Volume per atom of Ta (bcc) as a function of pressure

The aim is to find the pressure at which Ta (bcc) has a volume per atom of 16.99 Å³, within 0.07 Å³. Method: PET-OMAD-S in UPET. Calculations can be done at 0, 4, 8, 12 and 16 GPa and at no other setting.

A run at 0 GPa yields 17.66 Å³. The current value is too high. It is known that pressure lowers the volume per atom. This points to 4 GPa, and the run there gives 17.28 Å³. The last two results, joined by a straight line, hit the target at about 7.1 GPa. A run at 8 GPa, the nearest setting, gives 16.94 Å³. That result is close enough to 16.99 Å³. The search stops after three runs.